A search among crystals of space group Amm2 for a wanted value of maximum zone-centre phonon frequency without LO shift

Which of the 11 crystals of space group Amm2 has a maximum zone-centre phonon frequency without LO shift within 30 cm⁻¹ of 150 cm⁻¹? I calculated the candidates in turn with PBEsol, using Quantum ESPRESSO.

The table below gives the volume per atom of the candidates, taken from earlier calculations.

```
candidate  volume per atom (Å³)
Mg4H7F                   10.208
ZnGeO3                   14.296
ZnHg3Te4                 33.001
AlGaB2N4                  8.215
Li5PS4Cl2                18.063
SrTi2SnO6                12.127
TaSbO5                   13.823
LiNbO3                   12.304
PbTiO3                   12.293
RbNbSe3                  27.058
SrTiO3                   11.819
```

The choice of the next candidate is guided by earlier results for crystals of space group Amm2, in which a larger volume per atom mostly coincided with a lower maximum zone-centre phonon frequency without LO shift.

The first candidate is Li5PS4Cl2, with a calculated maximum zone-centre phonon frequency without LO shift of 541 cm⁻¹. Since the result is above the target, I chose a crystal with a larger volume per atom, namely RbNbSe3 (27.058 Å³), which gave 291 cm⁻¹. A linear estimate from the last two points places the target near a volume per atom of 32.131 Å³. The closest remaining candidate is ZnHg3Te4, at 33.001 Å³, which yielded 165 cm⁻¹. That matches the target of 150 cm⁻¹, so this crystal is the one looked for.